The target is a volume per atom of 16.931 Å³, with a tolerance of 0.200 Å³, and the candidates are 10 crystals of three elements. Their volume per atom is calculated individually with r2SCAN in the unnamed code.

For all candidates the mean atomic mass is available in advance. It is listed below.

```
candidate          mean atomic mass (u)
GdScO3 (Pnma)                     50.04
LiAgO (I4/mmm)                    43.60
Li3RuC4 (Immm)                    21.24
TiNbMo2 (Imm2)                    83.17
LuVMo2 (P2/m)                    104.45
LaScO3 (C2/m)                     46.37
MnCu4Sn (R3m)                     71.31
LiSn2As2 (R-3m)                   78.84
TaNb4Mo5 (P4/mmm)                103.23
Ti2InB (P6_3/mmc)                 55.34
```

Within crystals of three elements, those with a higher mean atomic mass have in earlier results mostly shown a larger volume per atom. The next candidate is chosen with this in mind.

The first calculation, for MnCu4Sn, yields a volume per atom of 13.830 Å³. This is too low, so a crystal with a higher mean atomic mass is taken next: TaNb4Mo5, with a mean atomic mass of 103.23 u. It gives 16.667 Å³. The result falls short of the target. The next candidate is therefore LuVMo2, whose mean atomic mass is higher at 104.45 u. Its result is 17.032 Å³. The search ends with LuVMo2, which gives 17.032 Å³ and thus meets the target of 16.931 Å³.